## Search over biaxial strain in the (001) plane for a target mean nearest-neighbour distance in ZrTi3N4 (Cmmm)

The aim is to find the biaxial strain in the (001) plane that brings the mean nearest-neighbour distance of ZrTi3N4 (Cmmm) to 2.156 Å, within 0.002 Å. We answer this with PBE in VASP. The available settings are limited to -1.6, -0.8, 0, +0.8 and +1.6 %.

The search begins at 0 %, which gives 2.148 Å. The current value is too low. Since stretching a crystal usually moves its atoms apart, the next run uses +0.8 % and gives 2.156 Å. This value is within the tolerance, which ends the search.